Target: a longitudinal speed of sound of 6.101 km/s, within 0.200 km/s, among 12 crystals of space group Immm. Calculations run one candidate at a time, with PET-OMAD-S in UPET.

Candidates with their known mean atomic mass:

| candidate | mean atomic mass (u) |
|---|---|
| Sc4AlN5 | 27.68 |
| Cu2Pt | 107.39 |
| Sc3In2N5 | 43.45 |
| YSc2N3 | 36.81 |
| La2YS3 | 77.15 |
| Ti3CN2 | 30.60 |
| Hf2Ti5N7 | 49.60 |
| Sc2TeS2 | 56.33 |
| YIn2N3 | 60.09 |
| CuAu3Sn2 | 148.65 |
| NiCu2 | 61.93 |
| Ca2AgPd2 | 80.17 |

The choice follows earlier results for crystals of space group Immm: those with a higher mean atomic mass mostly have a lower longitudinal speed of sound.

First candidate: Cu2Pt, with a longitudinal speed of sound of 4.235 km/s. Since the value is too low, La2YS3 is tried next for its lower mean atomic mass of 77.15 u. It gives 4.928 km/s. To raise the result, the next crystal has a lower mean atomic mass: YIn2N3, at 60.09 u. Its calculation gives 6.106 km/s. The search ends here, with this crystal as the answer.